Here the lattice parameter a of Cu3Au (Cu3Au type) should come out at 3.6757 Å, within 0.0060 Å. The unknown is the pressure. We search for it with MACE-MPA-0 runs in MACE. We can only run the calculations at 0, 4, 8, 12 and 16 GPa.

The first run is at 0 GPa. It gives 3.7889 Å. The result so far is too high. Physics gives a guide here: pressure usually shortens the lattice parameters. Following it, we choose 8 GPa and obtain 3.7247 Å. Right direction, too small a step. The next run is at 16 GPa, further on, and gives 3.6745 Å. The result falls within the tolerance. No further runs are needed.